Here the aim is to adjust the biaxial strain in the (001) plane until the volume per atom of GaAs (zinc blende) comes within 0.04 Å³ of 24.34 Å³. Each run is a calculation with GFN1-xTB in tblite 0.8.0. In the present case, a calculation can be run at -1.2, 0, +1.2 and +2.4 % only.

We begin at 0 % and obtain 24.08 Å³.

The current value is too low. From physics we expect the following: stretching a crystal usually gives it more volume. Following this, we continue with +1.2 % and obtain 24.35 Å³.

The result meets the target of 24.34 Å³ within the tolerance, and no further runs are needed.

If we interpolate between the results, we find that exactly 24.34 Å³ would be obtained at approximately +1.16 %.